At which thickness of a film with (110) faces does the electron affinity of RbBr (CsCl type) reach 1.710 eV, within 0.004 eV? We answer this with LDA calculations in GPAW. The calculations can be set up for the following settings and no others: 5.6, 11.2, 16.8 and 22.4 Å.

The first run, at 5.6 Å, gives 1.796 eV. The first result, taken at an end of the range, was too high. This leaves only one direction open. Running with 11.2 Å gives 1.757 eV. The last step went the right way but not far enough. The next run, at 16.8 Å, gives 1.726 eV. Still on the same side of the target, we go on to 22.4 Å. This gives 1.709 eV. The value is close enough to the target, so the search ends after four runs.